Finding a crystal with a set maximum zone-centre phonon frequency without LO shift among crystals of three elements

Goal: find, among 12 crystals of three elements, a crystal whose maximum zone-centre phonon frequency without LO shift is 203 cm⁻¹ give or take 10 cm⁻¹. Method: PBE+D3(BJ), code: CP2K 2026.2, one crystal per run.

Earlier calculations give the volume per atom for each candidate, as listed below.

| candidate | volume per atom (Å³) |
|---|---|
| Sb2TeS2 (I4/mmm) | 25.2 |
| CsRbCl2 (P4/mmm) | 33.4 |
| Al5Sb3As2 (I-4m2) | 26.6 |
| Zn4TeS3 (Cm) | 21.6 |
| Zn2BiBr (R3m) | 30.9 |
| CsPbI3 (cubic perovskite) | 50.9 |
| K8Te3Se (Pm-3m) | 42.2 |
| Cd2TeS (P3m1) | 29.8 |
| GePbP2 (R3m) | 27.3 |
| Bi2SeO2 (I4/mmm) | 18.9 |
| GeSn4C3 (P-4m2) | 19.0 |
| ZnCd2Se3 (I-4m2) | 26.8 |

Earlier results for crystals of three elements show that those with a larger volume per atom mostly have a lower maximum zone-centre phonon frequency without LO shift. We use this to guide the choice among the candidates.

We start with CsPbI3, which gives 73 cm⁻¹. Too low. The next candidate is K8Te3Se, with a smaller volume per atom of 42.2 Å³, and it gives 149 cm⁻¹. A straight line through the last two results puts the target at a volume per atom of about 36.0 Å³. Of the candidates left, CsRbCl2 comes nearest (33.4 Å³), and it gives 131 cm⁻¹. With CsRbCl2 we went further from the target instead of closer. The volume per atom clearly does not decide everything, but we continue. Since we fell short, we look for a smaller volume per atom. GePbP2, at 27.3 Å³, gives 412 cm⁻¹. Drawing a straight line through the last two points, we expect the target near a volume per atom of 31.8 Å³. So we take Zn2BiBr (30.9 Å³) and get 198 cm⁻¹. That meets the target of 203 cm⁻¹ within the tolerance, and the search stops here.